# The lattice parameter c of GeSnS2 (Pmn2_1) as a function of pressure

At which pressure does GeSnS2 (Pmn2_1) have a lattice parameter c of 4.21 Å, within 0.02 Å? Calculations with rVV10 in the unnamed code provide the answer. Runs exist for 0, 2, 4 and 8 GPa and for no other settings, so the question has to be answered on this grid.

The search begins at 0 GPa, where the value is 4.45 Å. As pressure usually shortens the lattice parameters, and the present value is too high, the search moves towards 2 GPa. With this setting we obtain 4.31 Å.

A linear estimate based on the last two runs places the target at roughly 3.4 GPa. At 4 GPa, the closest setting we can use, the result is 4.22 Å. The result therefore meets the target of 4.21 Å within the tolerance, and we end the search.